**Target minimum direct gap for Al4GaInP6 (C222) through adjustment of the strain along [010] under uniaxial stress**

We want to find the strain along [010] under uniaxial stress at which Al4GaInP6 (C222) has a minimum direct gap of 1.492 eV, give or take 0.005 eV. The runs use WC in SIESTA 5.4.2. We took the structures as relaxed with PBEsol and did not relax them again. Only the settings -1.5, -0.75, 0, +0.75 and +1.5 % can be computed, and the search is restricted to these values.

Our starting point is 0 %, which gives 1.461 eV. The result lies below the target, but a single run says nothing about the direction. A second run at −0.75 % gives 1.490 eV. That is close enough to the target of 1.492 eV, and the search stops after two runs.